### Picking a crystal from crystals of space group I-4m2 by its elastic constant C11

Among 11 crystals of space group I-4m2, we look for one with an elastic constant C11 of 75.9 GPa, to within 10.0 GPa. Calculations use SevenNet-0 in SevenNet, one candidate per run. Earlier calculations give the following values of mean nearest-neighbour distance for the candidates:

```json
[
  {"candidate": "Mg3Se2S", "mean nearest-neighbour distance (Å)": 2.539},
  {"candidate": "In3Sb2P", "mean nearest-neighbour distance (Å)": 2.744},
  {"candidate": "Zn3Se2S", "mean nearest-neighbour distance (Å)": 2.430},
  {"candidate": "NbSi2BiO8", "mean nearest-neighbour distance (Å)": 1.751},
  {"candidate": "YTaSi2O8", "mean nearest-neighbour distance (Å)": 1.734},
  {"candidate": "LuMnCoSi2", "mean nearest-neighbour distance (Å)": 2.441},
  {"candidate": "Cd3Se2S", "mean nearest-neighbour distance (Å)": 2.636},
  {"candidate": "HfNiPtSi2", "mean nearest-neighbour distance (Å)": 2.439},
  {"candidate": "Cd5TeSe2S2", "mean nearest-neighbour distance (Å)": 2.648},
  {"candidate": "Hg3Se2S", "mean nearest-neighbour distance (Å)": 2.663},
  {"candidate": "ZrCoNiSi2", "mean nearest-neighbour distance (Å)": 2.386}
]
```

Earlier results for crystals of space group I-4m2 point to a trend. A larger mean nearest-neighbour distance mostly comes with a lower elastic constant C11, so we pick candidates accordingly.

For Hg3Se2S, the first crystal calculated, the elastic constant C11 is 61.3 GPa. The result is below the target, which points to a crystal with a smaller mean nearest-neighbour distance. For Cd3Se2S, with a mean nearest-neighbour distance of 2.636 Å, the value obtained is 69.5 GPa. This is the crystal we were looking for, so the search ends here.